**Search over share of O replaced by N for a target lattice parameter c in MgZn3O4 (Pm)**

Calculations with PBEsol in VASP 6.6.1 serve to locate the share of O replaced by N at which MgZn3O4 (Pm) reaches a lattice parameter c of 5.607 Å, within 0.004 Å. The available settings were limited to 0, 6.25, 12.5 and 25 %.

A first run is made at 6.25 % and gives 5.625 Å. Since the value is above the target and a single run gives no direction, a second run follows at 12.5 %, giving 5.629 Å. The wrong direction was taken, so 0 %, on the other side, is tried next. It yields 5.609 Å. Here the target of 5.607 Å is met within the tolerance, after three runs in total.